The question addressed is which biaxial strain in the (0001) plane brings the mean nearest-neighbour distance of Bi3Te2S (P-3m1) to 2.977 Å, within 0.001 Å. Answers are obtained from PBE+D3(BJ) calculations carried out in VASP. Calculations are available only at the following settings: -2.4, -1.6, -0.8 and 0 %.

The first run, at 0 %, gives 2.993 Å. The result up to this point is too high. Given that stretching a crystal usually moves its atoms apart, the setting -1.6 % is examined next. It gives 2.979 Å. The previous step went the right way without going far enough. A run at -2.4 %, beyond it, yields 2.973 Å. The adjacent settings -2.4 % and -1.6 % enclose the target of 2.977 Å between their results, and no further setting lies between them. Neither result is within the tolerance. The closest result is that of -1.6 %, 2.979 Å, and a straight line between the two reaches the target near -1.87 %.

For reference, all runs discussed so far are collected below, in chronological order.

```
strain (%)  mean nearest-neighbour distance (Å)
0                                         2.993
-1.6                                      2.979
-2.4                                      2.973
```